Out of 12 silver-doped crystals, the aim was to find one with a change in volume per atom of 2.19 %, allowing 0.30 %. Candidates were calculated one after another with PBE in GPAW.

From earlier calculations, the distance to the site's neighbours was available for all candidates, as shown here.

| candidate | crystal structure | defect | mean distance to neighbours (Å) |
|---|---|---|---|
| CuAsS | Pnma | Ag-doped, cell of 24 atoms | 2.528 |
| ZrCd2 | cubic Laves | Ag-doped, cell of 24 atoms | 2.788 |
| LuInAu2 | Heusler | Ag-doped, cell of 32 atoms | 2.983 |
| ZnCdTe2 | R3m | Ag-doped, cell of 28 atoms | 2.798 |
| SiGeO4 | Cmmm | Ag-doped, cell of 24 atoms | 2.035 |
| PbTe | rock salt | Ag-doped, cell of 32 atoms | 3.149 |
| Mn3Zn2O8 | P6_3mc | Ag-doped, cell of 26 atoms | 2.119 |
| CoNiSi4 | P4/mmm | Ag-doped, cell of 24 atoms | 2.515 |
| LiGa4Ru | P4/mmm | Ag-doped, cell of 24 atoms | 2.700 |
| SnSe | rock salt | Ag-doped, cell of 32 atoms | 2.959 |
| KMgAs | Pmmn | Ag-doped, −3% biaxial strain in the (100) plane, cell of 24 atoms | 2.782 |
| SnPb5Se6 | P2/m | Ag-doped, cell of 24 atoms | 2.948 |

For silver-doped crystals, earlier results indicated that a larger distance to the site's neighbours mostly went with a smaller change in volume per atom. We used this to choose among the candidates.

The search started with Ag-doped SnSe. Its change in volume per atom was −1.02 %.

Since the value was below the target, the search moved to a smaller distance to the site's neighbours with Ag-doped CuAsS, at 2.528 Å, which gave 2.35 %.

The value was close enough to 2.19 %, and the search stopped with this crystal.